The aim is to find which of 9 crystals that contain silver has an effective electron mass of 0.16 mₑ to within 0.02 mₑ. Candidates are taken one at a time and calculated with PBE in VASP. From earlier calculations, the band gap of each candidate is already known. The values are listed below.

```
candidate   structure  band gap (eV)
CsAgH4SO5          Cm          3.054
AlAgSeS    I2_12_12_1          1.465
KAgH2O2            Pm          1.056
Al5AgSe8        F-43m          0.353
Na2CuAgI4       P-42m          1.774
K4Ag2AsP         Amm2          1.183
ZnAg2GeS4       I-42m          0.492
CuAgIBr           R3m          0.671
NaAgO          I4/mmm          1.266
```

Earlier results for crystals that contain silver show that those with a larger band gap mostly also have a larger effective electron mass. We used this to guide the choice of candidates. Our first candidate, CsAgH4SO5, gives an effective electron mass of 1.05 mₑ. Since the value is too high, the next choice is CuAgIBr, with a smaller band gap of 0.671 eV. Its result is 0.16 mₑ. This is the crystal we were looking for, so the search ends here.